**Finding a crystal with a target density among crystals that contain tungsten**

This search goes through 13 crystals that contain tungsten to find one whose density is 9.542 g/cm³, within 0.200 g/cm³. Candidates are run one at a time with SevenNet-l3i5 in SevenNet.

To guide the choice, here is the mean atomic mass of every candidate, known before the search.

| candidate | mean atomic mass (u) |
|---|---|
| W2MoSi6 (C2/m) | 70 |
| NbWMo (P3m1) | 124 |
| Ir2RuWO8 (Pmmm) | 66 |
| NbWSiC (R3m) | 79 |
| TiTaWMo (Cmm2) | 127 |
| WMo2TeO12 (P4) | 43 |
| TaAlWMo (F-43m) | 122 |
| CoNi2WO6 (R3) | 46 |
| Zr2Ta2ReW (C2/m) | 152 |
| W4Si7Ge (Imm2) | 84 |
| Fe2WB3 (Amm2) | 55 |
| W3SeO12 (R-3) | 51 |
| Ti5WC6 (C2/m) | 41 |

Among crystals that contain tungsten, a higher mean atomic mass has mostly gone with a higher density in earlier results, and the search uses this to choose the next candidate.

We start with TaAlWMo, which gives 12.677 g/cm³.

The result is above the target. We move to a crystal with a lower mean atomic mass, W4Si7Ge at 84 u, and obtain 9.983 g/cm³.

A straight line through the last two results puts the target at a mean atomic mass of about 78 u. Of the candidates left, NbWSiC comes nearest (79 u), and it gives 9.643 g/cm³.

Its result is within the tolerance, so the search stops here with this crystal as the answer.